The question was which of 12 crystals that contain gallium had a mean nearest-neighbour distance of 2.340 Å, within 0.010 Å. I calculated the mean nearest-neighbour distance for one candidate at a time with LDA in SIESTA. The mean atomic mass of each candidate was already known and is listed below.

\begin{tabular}{lr}
\hline
candidate & mean atomic mass (u) \\
\hline
Ga2AsP (I-42d) & 61.34 \\
GaSbS3 (C2/m) & 57.53 \\
Ga3SbAs2P2 (Cm) & 67.84 \\
Al2GaIn3Sb6 (Cm) & 99.89 \\
GaIn3S4 (Cm) & 67.80 \\
GaTlS2 (P-6m2) & 84.56 \\
ZrGa2 (Cmcm) & 76.89 \\
Al2GaIn2As5 (C2) & 72.79 \\
Al3Ga3As5N (Pmm2) & 56.56 \\
Ga3AlN4 (C2/m) & 36.52 \\
GaInAg2Te4 (I-4) & 113.84 \\
Al2Ga2InAs5 (Cm) & 68.28 \\
\hline
\end{tabular}

I relied on a trend seen in earlier results for crystals that contain gallium: a higher mean atomic mass mostly came with a larger mean nearest-neighbour distance.

My first pick was Al2Ga2InAs5, with a result of 2.462 Å. That was too high, so I took a crystal with a lower mean atomic mass next: Al3Ga3As5N, with a mean atomic mass of 56.56 u. It gave 2.344 Å. With this crystal inside the tolerance, the search was complete after two runs.